At which strain along [010] under uniaxial stress does the band gap of Al3AsPN (Imm2) come to 1.019 eV, within 0.008 eV? This is determined here by calculations with LAK, carried out in VASP 6.6.1. Only the settings -1, -0.5, 0, +0.5 and +1 % were available for the runs.

A first calculation at +1 % returns 1.090 eV. The opening run sat at one end of the available settings, and the value it produced was too high. The remaining candidates all lie on one side, so 0 % comes next. Its result is 1.064 eV.

Since the change was in the right direction but too small, the next calculation goes further, to −1 %, and gives 0.935 eV. From the last two runs, a linear estimate puts the target at about −0.35 %. The closest setting available is −0.5 %, and there the result is 1.020 eV. That value is close enough to the target of 1.019 eV, and no further runs are needed.